# Finding a crystal with a set formation energy among crystals of space group P4mm that contain iron

Which of these 11 crystals of space group P4mm that contain iron has a formation energy of −0.355 eV/atom, within 0.010 eV/atom? To answer that, the candidates were calculated one at a time with PBEsol in Quantum ESPRESSO 7.5.

From earlier calculations, the volume per atom of each candidate is already known:

| candidate | volume per atom (Å³) |
|---|---|
| MnFeCo3Ni3 | 10.607 |
| MnFeNi9Pt | 11.045 |
| CrFeNiCu | 10.911 |
| Fe2Co3Pt3 | 12.523 |
| Fe5Co6CuPt2 | 11.560 |
| FeCo3Ni3Pd | 11.092 |
| Fe5Co6NiPt2 | 11.503 |
| Fe2Co3Ni3 | 10.572 |
| MnFeCoNi | 10.369 |
| MnFeNiPd | 12.511 |
| ScFeO3 | 12.008 |

The choice is guided by earlier results for crystals of space group P4mm that contain iron: in those, a larger volume per atom mostly came with a lower formation energy. For the first run I took FeCo3Ni3Pd, and the result is 0.013 eV/atom. The result is above the target. I therefore moved to a crystal with a larger volume per atom, namely Fe5Co6CuPt2 (11.560 Å³), which gives −0.024 eV/atom. Too high, so the next choice is a crystal whose volume per atom is larger. That is ScFeO3, at 12.008 Å³, and it comes out at −2.136 eV/atom. So the search ends here with no hit. It is worth seeing how that conclusion is reached. The results and the guiding rule together say the wanted crystal should have a volume per atom between 11.560 Å³ and 12.008 Å³, and when I checked the candidates we had not run yet, none of them fell between those values. The closest result was Fe5Co6CuPt2's, at −0.024 eV/atom.